Target for this series: a volume per atom of 15.764 Å³ for GeF2 (P2_12_12_1), within 0.005 Å³, by adjusting the biaxial strain in the (100) plane. Calculations are done with rev-vdW-DF2 in Quantum ESPRESSO 7.5. It should be recorded that runs were possible at -4.5, -3, -1.5 and 0 % and at no other settings.

At 0 %, the result was 15.778 Å³.
Given that stretching a crystal usually gives it more volume, a value that is too high indicates on which side the next setting should lie. Accordingly, −3 % was chosen and gave 15.693 Å³.
The runs at −3 % and 0 % fall on either side of the target. The next calculation, at −1.5 %, gave 15.764 Å³.
The target is thus met within the tolerance, and the search concludes.